At which pressure does the volume per atom of BaSrHf2O6 (Imm2) reach 13.320 Å³, within 0.070 Å³? We answer this with calculations using vdW-DF-C09 in SIESTA. The available settings are 0, 5, 10 and 20 GPa, and runs can only be done at these values.

For a start, we try 0 GPa, which gives 14.016 Å³. The current result is too high. We can use what we know, namely that pressure lowers the volume per atom, to pick 5 GPa as the next setting. It gives 13.627 Å³. A linear estimate based on the last two runs points to about 8.9 GPa. At 10 GPa, the nearest available setting, the result is 13.287 Å³. That is close enough to the target of 13.320 Å³, so the search stops here after three runs.